**The ionisation energy of films that contain germanium and the choice of a crystal**

The task is to find which of 12 films that contain germanium has an ionisation energy of 4.763 eV, within 0.100 eV. The ionisation energy is calculated with rev-vdW-DF2 in VASP, one candidate at a time. Before these calculations were made, the structures were relaxed with PBE, a different method. We begin from the band gap of the candidates, available from earlier calculations and listed below.

```
candidate        crystal structure                     film  band gap (eV)
Ge3N4(0001)                 P6_3/m                    7.8 Å           0.62
Mg2TiGeO6(0001)                  –   9 Å, Ge at the surface           3.38
Ge2PbTe3(11-20)                  –  13 Å, Pb at the surface           0.45
GeTe(11-20)                      –  13 Å, Ge at the surface           0.65
GeO2(001)                        –    9 Å, O at the surface           0.47
GeSn(110)              zinc blende          6.6 Å, H-capped           0.76
SiGeO4(010)                   Cmmm                   12.4 Å           2.14
CdGe2Te3(11-20)                  –  13 Å, Cd at the surface           0.42
Mg2GeSe3(11-20)              P-3m1                    7.9 Å           1.21
Ge2SnTe3(11-20)                  –  13 Å, Sn at the surface           0.16
SiGe2Sn(11-20)                 R3m          6.3 Å, H-capped           1.12
SiGe4Sn(11-20)                P3m1          8.3 Å, H-capped           0.83
```

In earlier results for films that contain germanium, the crystals whose band gap is larger mostly have an ionisation energy that is higher. This trend guides the choice.

Starting with Mg2TiGeO6(0001), we find an ionisation energy of 7.468 eV. This is too high, so the next candidate should have a smaller band gap: Mg2GeSe3(11-20), with a band gap of 1.21 eV. It gives 5.063 eV. By a linear estimate the target should lie at a band gap of about 0.94 eV. No remaining candidate is closer than SiGe4Sn(11-20), at 0.83 eV, and its result is 4.676 eV. This crystal satisfies the search, which ends here after three runs.